## Screening crystals of space group Cm that contain sulfur for a target maximum zone-centre phonon frequency without LO shift

Calculations with PET-OMAD-S in UPET 0.3.1 were made one candidate at a time to find which of 11 crystals of space group Cm that contain sulfur had a maximum zone-centre phonon frequency without LO shift of 285 cm⁻¹, with a tolerance of 6 cm⁻¹. Earlier calculations had already given the volume per atom for every candidate. These values are collected below.

\begin{tabular}{lr}
\hline
candidate & volume per atom (Å³) \\
\hline
Sn4Se3S5 & 24.06 \\
TaNb2VS10 & 22.99 \\
In4Te2SeS & 28.19 \\
Li2HgSnSe3S & 24.76 \\
Hg4TeSe2S & 29.25 \\
Ta2SbPS2 & 18.64 \\
Pt2Sn2SeS7 & 22.17 \\
Ga4Te2SeS & 23.96 \\
Na2HgSnSe3S & 26.71 \\
Al4Te2SeS & 23.94 \\
Cu2HgSnTeSeS2 & 23.63 \\
\hline
\end{tabular}

Previous results had indicated that, among crystals of space group Cm that contain sulfur, a larger volume per atom usually meant a lower maximum zone-centre phonon frequency without LO shift, and candidates were chosen with this in view. For Pt2Sn2SeS7, the first candidate, the maximum zone-centre phonon frequency without LO shift was 328 cm⁻¹. The result exceeded the target, and a candidate with a larger volume per atom was chosen, Al4Te2SeS at 23.94 Å³. This gave 433 cm⁻¹. For Al4Te2SeS, the value moved away from the target rather than toward it. This showed that the volume per atom did not decide everything, and the search was continued. Since the result was too high, the search moved to Hg4TeSe2S, a crystal with a larger volume per atom of 29.25 Å³. Its value was 245 cm⁻¹. A straight line through the last two results put the target at a volume per atom of about 28.12 Å³. Of the candidates left, In4Te2SeS came nearest, at 28.19 Å³, and it gave 284 cm⁻¹. It was thus the crystal that had been looked for, with a result matching the target of 285 cm⁻¹.